The aim is to find, among 11 crystals of space group Pm, one with an effective hole mass of 0.232 mₑ to within 0.030 mₑ. I compute the effective hole mass for one candidate at a time using r2SCAN+rVV10 in VASP 6.6.1. All structures were relaxed with rev-vdW-DF2 prior to the calculations reported here. The table gives the band gap of every candidate, as obtained in earlier calculations.

```
candidate	band gap (eV)
Ge2Bi3SbTe8	0.554
Cr3WO12	1.248
Ge3SnTe2Se2	0.394
Ge3SnTe2S2	0.622
Ge3SnSe2S2	0.930
GeSnPb2S4	0.968
Ge3SnTeSeS2	0.457
Sn2BiSb3Te8	0.298
Ge8Se7S	0.909
Sn4TeSe2S	0.660
WMoSeS3	1.028
```

For crystals of space group Pm, earlier results indicate that the effective hole mass is mostly larger where the band gap is larger. This guides my choice.

I begin with Sn2BiSb3Te8 and find an effective hole mass of 0.055 mₑ. The value lies below the target, so I select Ge3SnTe2Se2, with a larger band gap of 0.394 eV. I find 0.214 mₑ. The value agrees with 0.232 mₑ within the tolerance, so this crystal is the answer to the search.